Screening crystals that contain nickel by mean nearest-neighbour distance

The target is a mean nearest-neighbour distance of 2.4586 Å, with a tolerance of 0.0070 Å. We compute candidates from 9 crystals that contain nickel one after the other, using OFR2 in VASP.

The candidates and their known mean atomic mass are:

```
candidate                  mean atomic mass (u)
VNi3 (I4/mmm)                              56.8
NiBiO3 (cubic perovskite)                  63.1
V3Ni (Pm-3n)                               52.9
NiRu5 (P-6m2)                              94.0
NbNi3 (I4/mmm)                             67.2
MnNi3 (Cu3Au type)                         57.8
MnNi6Sn (Fm-3m)                            65.7
NiSn (NiAs type)                           88.7
NiTeSe (P3m1)                              88.4
```

Earlier results for crystals that contain nickel show that those with a higher mean atomic mass mostly have a larger mean nearest-neighbour distance. This guides the choice of the next candidate. We start with MnNi6Sn. The calculation gives 2.5498 Å. Since the result is too high, we go to a lower mean atomic mass: VNi3, at 56.8 u, gives 2.4627 Å. That is within the tolerance, so the search has found its crystal.